# Matching a required maximum zone-centre phonon frequency without LO shift within crystals of four elements

Candidates are taken from 15 crystals of four elements and calculated one by one with MACE at the MACE-MPA-0 level, until one has a maximum zone-centre phonon frequency without LO shift within 20.0 cm⁻¹ of 399.4 cm⁻¹. For each candidate, the mean nearest-neighbour distance from earlier calculations is listed below.

```
candidate	structure	mean nearest-neighbour distance (Å)
Ti2TaSiC2	P3m1	2.2255
NaZr2BiO6	Fm-3m	2.2530
MnCd2SiO6	Fm-3m	1.9718
CaHf2PbO6	P4mm	2.1317
NaAlCuS3	Imm2	2.3199
Ge3Sn2Te4Se	R3m	2.8965
Ba3Ti2SnO9	P4/mmm	2.1824
HfTi6C2N5	R3m	2.1348
Mg2ZnCdO4	Amm2	2.0068
Hf2Ta3Nb2C7	I4mm	2.2348
Al4GaSbAs4	R3m	2.4878
K6TaNbSe16	C2	2.6335
LiOsGe2O6	Fm-3m	2.0699
La2ZrZnO6	R-3	2.1631
CdSiSeC	P3m1	2.0638
```

For crystals of four elements, earlier results indicate that the maximum zone-centre phonon frequency without LO shift is mostly lower where the mean nearest-neighbour distance is larger. Candidates are selected accordingly. Mg2ZnCdO4 is calculated first. Result: 565.2 cm⁻¹. This is too high, so a crystal with a larger mean nearest-neighbour distance is next: Ti2TaSiC2, with 2.2255 Å. It gives 651.5 cm⁻¹. Ti2TaSiC2 does not follow the rule of thumb: its result lies further from the target. Mean nearest-neighbour distance alone does not determine the outcome. Since the value is above the target, Al4GaSbAs4 is chosen for its larger mean nearest-neighbour distance (2.4878 Å). Result: 338.7 cm⁻¹. This is too low, so a crystal with a smaller mean nearest-neighbour distance is next: NaAlCuS3, with 2.3199 Å. It gives 409.1 cm⁻¹. The crystal sought has been found, after four runs.